### SiC (wurtzite): elastic constant C13 as controlled by pressure

The question addressed here is what pressure gives SiC (wurtzite) an elastic constant C13 of 72 GPa, to within 3 GPa. Each step is a calculation with PBEsol, carried out in Quantum ESPRESSO 7.5. The available settings are limited to 0, 5, 10 and 20 GPa.

The search begins at 10 GPa, which yields 86 GPa.

This is too high, and a single run does not show which direction to take, so a second run is made at 5 GPa. It gives 72 GPa. The result falls within the tolerance, which completes the search.